Strain along [1-100] under uniaxial stress required for a target volume per atom in NaLiTaNbO6 (R3)

This search finds the strain along [1-100] under uniaxial stress for which NaLiTaNbO6 (R3) reaches a volume per atom of 11.305 Å³, with a tolerance of 0.004 Å³. Runs use PET-MAD-S 1.6 in UPET. The answer must come from runs at -0.5, 0, +0.5 and +1 %, since these are the only settings that can be computed.

The search begins at 0 %, with a result of 11.332 Å³. Stretching a crystal usually gives it more volume. As the value is too high, −0.5 % is the next setting to try. It gives 11.307 Å³. That meets the target within the tolerance. The search stops here after two runs.